## Finding the strain along [1-100] under uniaxial stress at which Zn5Se2S3 (R3m) reaches a set volume per atom

Question: at which strain along [1-100] under uniaxial stress does the volume per atom of Zn5Se2S3 (R3m) reach 21.356 Å³, within 0.020 Å³? I answer it with PBE calculations in VASP. I can only run the calculations at -2, -1, 0, +1 and +2 %.

Starting point: 0 %, giving 21.533 Å³. The last result is too high, and stretching a crystal usually gives it more volume. I therefore chose -1 % as the next setting. Result: 21.439 Å³. A straight line through the last two runs reaches the target at about -1.9 %. The nearest available setting is -2 %, which gives 21.345 Å³. That is inside the tolerance, and I need no further runs.